# Pressure and the lattice parameter c of AlGa2N3 (P3m1)

Calculations with PBEsol in VASP 6.6.1 are used to find the pressure at which AlGa2N3 (P3m1) attains a lattice parameter c of 15.249 Å, to within 0.020 Å. Runs can be carried out at 0, 4, 8, 12 and 16 GPa, and at no other setting.

The first run, at 0 GPa, gives 15.367 Å.

Physical reasoning fixes the next step. The present value is too high, and pressure usually shortens the lattice parameters, so the search continues with 4 GPa, giving 15.263 Å.

This value lies within the tolerance of the target, so the search stops here.